The aim is to set the biaxial strain in the (0001) plane so that AlInP2 (P3m1) reaches a band gap of 0.835 eV, to within 0.030 eV. Calculations with PBEsol in Quantum ESPRESSO are used for this. Runs are only possible at -4.5, -3, -1.5 and 0 %.

Run one, at −3 %, returns 1.056 eV.
That is too high. A second point is needed to see the trend. At 0 % the value is 1.366 eV.
A linear estimate from the last two points puts the target near −5.1 %. We run at −4.5 %, the closest setting on offer, and get 0.853 eV.
That is close enough to 0.835 eV. The search stops after three runs.